This example shows how to search for the biaxial strain in the (0001) plane that brings the volume per atom of HgPbTeSe (P6_3mc) to 35.43 Å³, within 0.05 Å³. Each run is a PBE+D3(BJ) calculation in Quantum ESPRESSO. Each calculation has to use one of the settings listed here: 0, +0.8, +1.6 and +2.4 %.

Starting at +2.4 %, we obtain 36.11 Å³. So far the value is too high. Since stretching a crystal usually gives it more volume, the next setting to try is +1.6 %, which gives 35.79 Å³. A linear estimate from the last two runs points to about +0.70 %. The nearest setting we can use is +0.8 %, and it gives 35.45 Å³. The result is close enough to the target value of 35.43 Å³, so no further runs are needed.